At which biaxial strain in the (010) plane does the Fermi velocity of TiNb (Cmmm) come to 3.509 ×10⁵ m/s, within 0.010 ×10⁵ m/s? This is found out here by a series of calculations with PBEsol, carried out in SIESTA 5.4.2. For this question, the settings at which runs can be carried out are 0, +1, +2 and +3 %, and no others.

The search is started at 0 %, where 3.718 ×10⁵ m/s is obtained. A value that is too high was found at the first setting, which lies at the edge of the available range. All remaining candidates are on one side of it. +1 % is therefore chosen, and the result is 3.671 ×10⁵ m/s. Moving in the same direction as before, the next run is made at +2 %. This is done because the last step went the right way but not far enough. It gives 3.591 ×10⁵ m/s. By a linear estimate through the last two points, about +3.0 % would be needed. The run is therefore made at +3 %, the nearest available setting, and gives 3.514 ×10⁵ m/s. The difference from the target, 3.509 ×10⁵ m/s, is now within the tolerance, so the search can be ended.